### Finding the pressure that gives LaCu2 (P6/mmm) a target product of resistivity and mean free path

Which pressure brings the product of resistivity and mean free path of LaCu2 (P6/mmm) to 10.61 ×10⁻¹⁶ Ω m², within 0.01 ×10⁻¹⁶ Ω m²? The answer is sought with PBEsol in VASP. Calculations are available only at the following settings: 0, 1.5, 3, 4.5 and 6 GPa.

Starting at 0 GPa, the run gives 10.99 ×10⁻¹⁶ Ω m². Starting at an extreme setting gave a value above the target. The remaining candidates therefore all lie on one side, and 1.5 GPa is tried next. The result is 10.79 ×10⁻¹⁶ Ω m². The linear estimate from the last two runs is about 2.8 GPa. We take 3 GPa, the nearest setting available, and obtain 10.63 ×10⁻¹⁶ Ω m².

Continuing in the same direction, the run at 6 GPa yields 10.49 ×10⁻¹⁶ Ω m². The target lies between the results at 3 GPa and 6 GPa, so 4.5 GPa comes next. It gives 10.61 ×10⁻¹⁶ Ω m². That falls within the tolerance, which ends the search. It took five runs in total.